This memo tracks a search: for YCo5 (P6/mmm), what share of Co replaced by Fe brings the lattice parameter a to 4.839 Å within 0.001 Å? Each run uses PBEsol in Quantum ESPRESSO 7.5. For this study, runs are limited to 0, 3.33, 6.67 and 10 %, with nothing in between.

At 10 %, the first result is 4.862 Å. Run one was already at the end of the range, and the value was too high. That leaves one direction to go, so the next run used 3.33 %. Result: 4.847 Å. The step helped but did not reach the target, so the next run goes further, to 0 %. It comes out at 4.839 Å. That result is within the tolerance, which wraps up the search after three runs.